The aim is to identify which of 11 crystals that contain cobalt has a density of 5.28 g/cm³ within 0.20 g/cm³. Candidates are calculated one after another with SevenNet-l3i5 in SevenNet.

The candidates are listed below together with their mean atomic mass, which is known beforehand.

\begin{tabular}{lr}
\hline
candidate & mean atomic mass (u) \\
\hline
Al5Co2 (P6\_3/mmc) & 36 \\
Al4Co3Ni2Ru3 (P2/m) & 59 \\
Co4Si3Ge (R3) & 49 \\
Co2Ir (P-3m1) & 103 \\
CoNiSiGe (Pmc2\_1) & 55 \\
Co2RuSi6 (P-3m1) & 43 \\
Fe6CoPt (P4/mmm) & 74 \\
Co2NiAg (I4/mmm) & 71 \\
TiAl4CoNi2 (Pmmm) & 42 \\
CoNi2Cu (P2/m) & 60 \\
InFe3Co3Ir (Pmmm) & 81 \\
\hline
\end{tabular}

In earlier results for crystals that contain cobalt, the density is mostly higher when the mean atomic mass is higher. The selection of candidates is based on this. The first candidate is CoNiSiGe, for which a density of 7.15 g/cm³ is obtained. This result is above the target, so a crystal with a lower mean atomic mass is taken next: TiAl4CoNi2, whose mean atomic mass is 42 u. It gives 5.37 g/cm³. The target is thereby met within the tolerance, and this crystal is taken as the one looked for.